Among 10 crystals that contain barium, the task is to find one with an elastic constant C44 of 27.32 GPa, within 3.00 GPa. The elastic constant C44 is calculated with PBEsol in VASP, one candidate at a time. Earlier calculations give the formation energy of each candidate, as listed below.

| candidate | structure | formation energy (eV/atom) |
|---|---|---|
| BaHfS3 | P3m1 | −1.6090 |
| Ba3ZrSn2O9 | P-3m1 | −2.6942 |
| Ba2LaTaO6 | Fm-3m | −3.1781 |
| Ba2LiBrO6 | Fm-3m | −1.5961 |
| Ba2AuP | Heusler | −0.8927 |
| BaTaSbO6 | F-43m | −2.4524 |
| BaTaAsO2 | P4/mmm | −1.8981 |
| Ba2TaAlO6 | P4/mmm | −3.0643 |
| BaPbH6 | R-3m | 0.1350 |
| BaAuAs | P-6m2 | −0.9408 |

The selection is guided by a trend seen in earlier results for crystals that contain barium: a higher formation energy mostly comes with a lower elastic constant C44.

1. We start with Ba2AuP, which gives 22.22 GPa.
2. Since the value is too low, the next choice is BaAuAs, with a lower formation energy of −0.9408 eV/atom. The result is 26.35 GPa.

That value is close enough to 27.32 GPa, so this crystal is the one sought, found after two runs.